This search looked for a crystal among 15 crystals of three elements whose maximum zone-centre phonon frequency without LO shift was 619 cm⁻¹ to within 10 cm⁻¹. Each candidate was calculated separately with r2SCAN in the unnamed plane-wave code. The following values of volume per atom, one per candidate, came from earlier calculations.

```json
[
  {"candidate": "Al6AsN5", "structure": "P31m", "volume per atom (Å³)": 11.9},
  {"candidate": "Ta2SiGe", "structure": "Pmmm", "volume per atom (Å³)": 16.1},
  {"candidate": "LiPbAs", "structure": "P4_2/mmc", "volume per atom (Å³)": 28.1},
  {"candidate": "Zn3PbS4", "structure": "P3m1", "volume per atom (Å³)": 22.6},
  {"candidate": "TiWN", "structure": "Pmn2_1", "volume per atom (Å³)": 12.0},
  {"candidate": "K2TiAs2", "structure": "Ibam", "volume per atom (Å³)": 31.4},
  {"candidate": "ScRh3C", "structure": "Pm-3m", "volume per atom (Å³)": 13.5},
  {"candidate": "Cu3Pd3Sn2", "structure": "P-6m2", "volume per atom (Å³)": 15.2},
  {"candidate": "Al2InP3", "structure": "P3m1", "volume per atom (Å³)": 22.2},
  {"candidate": "TaVC2", "structure": "P-3m1", "volume per atom (Å³)": 10.6},
  {"candidate": "RbBiF6", "structure": "R-3", "volume per atom (Å³)": 16.7},
  {"candidate": "YGa2N3", "structure": "P-3m1", "volume per atom (Å³)": 11.1},
  {"candidate": "YInN2", "structure": "P4/nmm", "volume per atom (Å³)": 13.7},
  {"candidate": "Zn3CdS4", "structure": "P-4m2", "volume per atom (Å³)": 20.9},
  {"candidate": "Zn3BeS4", "structure": "P-43m", "volume per atom (Å³)": 18.2}
]
```

In earlier results for crystals of three elements, a lower maximum zone-centre phonon frequency without LO shift was mostly found where the volume per atom was larger. This trend guided the search.

The first candidate was Al6AsN5, with a maximum zone-centre phonon frequency without LO shift of 725 cm⁻¹.

The result was above the target, so the next candidate had a larger volume per atom. This was RbBiF6 (16.7 Å³), which gave 553 cm⁻¹.

A straight line through the last two results gave about 14.9 Å³ for the volume per atom at the target. The candidate left closest to this was Cu3Pd3Sn2, at 15.2 Å³, and it gave 216 cm⁻¹.

Against the rule of thumb, the value for Cu3Pd3Sn2 lay further from the target, so volume per atom was not all that counted. More candidates followed. To bring the value up toward the target, TiWN was taken next for its smaller volume per atom of 12.0 Å³. The result was 615 cm⁻¹.

This crystal was accepted as the one sought, which ended the search.